A survey of crystals of space group Cm that contain sulfur in pursuit of a target effective hole mass

One at a time, 8 crystals of space group Cm that contain sulfur are examined with PBEsol in VASP to find a crystal whose effective hole mass comes to 0.254 mₑ, within 0.020 mₑ.

Earlier calculations provide the minimum direct gap of each candidate, as listed below.

<table>
<tr><th>candidate</th><th>minimum direct gap (eV)</th></tr>
<tr><td>Cd3Se2S</td><td>0.6</td></tr>
<tr><td>Cd2Bi2S4IBr</td><td>1.7</td></tr>
<tr><td>ZnCd3Se3S</td><td>0.6</td></tr>
<tr><td>Mg3Pb3Se2S4</td><td>1.2</td></tr>
<tr><td>Sc2Sb2Te3S3</td><td>1.0</td></tr>
<tr><td>Ge3PbS4</td><td>1.1</td></tr>
<tr><td>Sc2GaInS6</td><td>1.7</td></tr>
<tr><td>Ge3Te2S</td><td>0.4</td></tr>
</table>

Previous results for crystals of space group Cm that contain sulfur reveal that the minimum direct gap and the effective hole mass tend to rise together, those with a larger minimum direct gap mostly having a larger effective hole mass. This helps to narrow the search.

Beginning with Cd3Se2S, the effective hole mass is found to be 0.230 mₑ. Too low, then. Moving to a larger minimum direct gap leads to Sc2Sb2Te3S3 (1.0 eV), for which the calculation returns 0.258 mₑ. This crystal fulfils the requirement, and no further candidates need to be examined.